### Searching among crystals of space group Pm for a target effective electron mass

The question is which of 16 crystals of space group Pm reaches an effective electron mass of 0.54 mₑ, to within 0.02 mₑ. Each candidate is calculated in turn using PBEsol in VASP. For each candidate, the band gap was already available from earlier calculations:

```
candidate	band gap (eV)
ScAlN2	0.6
Cs2Y2S3O	1.8
Al7Ga2InSb6As4	0.3
Na10In2Se7S	1.5
Zr3SiGe2N8	2.0
NaCuH2S2	1.5
Al3InSb2As2	0.6
Zn2Pb2Te3S	0.3
Na2AsPH8O10	4.3
ZnBe3SeO3	0.3
NaAgH2S2	1.6
Mg2Cd2HgSe4S	0.4
Mg4ZnCdAs4	0.5
AlIn2As2P	0.4
Y2Tl2S3O	1.2
Al2GaIn3As4P2	0.4
```

The choice was guided by earlier results for crystals of space group Pm, among which those with a larger band gap mostly also have a larger effective electron mass. For the first candidate, Na10In2Se7S, the result is 0.21 mₑ. Too low, so a crystal with a larger band gap is tried: Zr3SiGe2N8, at 2.0 eV, which gives 0.57 mₑ. The last two results give a linear estimate of about 2.0 eV for the band gap. Among the candidates left, Cs2Y2S3O is closest with 1.8 eV, and its result is 0.49 mₑ. We stopped after three runs because no untried candidate has a band gap between 1.8 eV and 2.0 eV. According to the results and the search rule, this is the range where the wanted crystal should lie. Among the computed crystals, Zr3SiGe2N8 was closest, at 0.57 mₑ.